Which of 9 crystals that contain cadmium has a formation energy of -1.35 eV/atom, within 0.04 eV/atom? Calculations with r2SCAN+rVV10 in VASP 6.6.1 answer this, one candidate at a time.

For each of the candidates, the mean nearest-neighbour distance has been determined in previous calculations. The values are as follows.

```
candidate         structure  mean nearest-neighbour distance (Å)
RbCdF3     cubic perovskite                                2.386
Cd3Te2Se              P-3m1                                2.945
CdGeSe                 P3m1                                2.771
CdSnO2               P4/nmm                                2.225
ZnCd3Te4              P-43m                                2.718
CdPbS2                P-6m2                                2.578
CdHgS2                  R3m                                2.522
CdSn3O4                Amm2                                2.168
Cd4TeSeS2              P4mm                                2.679
```

In earlier results for crystals that contain cadmium, the mean nearest-neighbour distance and the formation energy have mostly risen together, so that a larger mean nearest-neighbour distance points to a higher formation energy. This serves as a guide for the search.

A first calculation, for CdSnO2, gives -1.18 eV/atom. Since the result exceeds the target, we turn to a smaller mean nearest-neighbour distance and take CdSn3O4, with 2.168 Å, which gives -1.34 eV/atom. The value lies within the tolerance, so this is the crystal the search was meant to find.